Pressure required for a target mean nearest-neighbour distance in Co3RuSi8 (Cmmm)

Sought: the pressure that gives Co3RuSi8 (Cmmm) a mean nearest-neighbour distance of 2.31 Å ± 0.01 Å. Method: PET-OMat-S. Program: UPET 0.3.1. Calculations are available only at 0, 2.5, 5 and 10 GPa.

Starting at 0 GPa, the value obtained is 2.34 Å. It is known that pressure usually brings the atoms closer together. As the value so far is too high, the search continued with 2.5 GPa. The result was 2.33 Å. The value moved toward the target without reaching it, so the setting is taken further, to 10 GPa. Result: 2.29 Å. A straight line through the last two runs reaches the target at about 6.2 GPa. The nearest available setting is 5 GPa, which gives 2.31 Å. This meets the target within the tolerance. No further runs were made.